The question was which of 13 crystals of four elements would give a longitudinal speed of sound of 7.037 km/s, with a tolerance of 0.200 km/s. Candidates were calculated one after the other with SevenNet-l3i5 in SevenNet.

The mean nearest-neighbour distance of each candidate was already known from earlier calculations and is listed below.

```
candidate,structure,mean nearest-neighbour distance (Å)
SrHf2SnO6,P4/mmm,2.2375
In6As4PN,Pmm2,2.4875
NaLiB2C2,P-6m2,1.9055
Al5Sb2As2P,Imm2,2.4973
TiAl9Ni2Pt3,R3,2.5201
Si5GeSnC5,P3m1,1.9548
LuScAl2O6,P2_1/c,1.8525
Mg3Si2GeP6,C2,2.3386
La4B2NO4,Cm,1.9304
Cu2HgSnTe4,Ama2,2.6654
YSc2GaN4,I4/mmm,2.1838
Ti2TaVC4,C2/m,2.1393
Y4Zr3HfO14,R-3m,2.1466
```

Previous results for crystals of four elements pointed to a lower longitudinal speed of sound in those with a larger mean nearest-neighbour distance, and this served as the guide for the search.

The calculation for the first candidate, TiAl9Ni2Pt3, gave 4.977 km/s. The result was below the target, and we moved to a smaller mean nearest-neighbour distance with SrHf2SnO6 (2.2375 Å), which gave 5.928 km/s. A straight line through the last two results put the target at a mean nearest-neighbour distance of about 1.9079 Å. Of the candidates left, NaLiB2C2 came nearest, at 1.9055 Å, and it gave 10.683 km/s. A linear estimate from the last two results placed the target near a mean nearest-neighbour distance of 2.1601 Å. The closest remaining candidate was Y4Zr3HfO14 (2.1466 Å), which gave 6.968 km/s. That result matched 7.037 km/s within the tolerance, so the search stopped after four runs.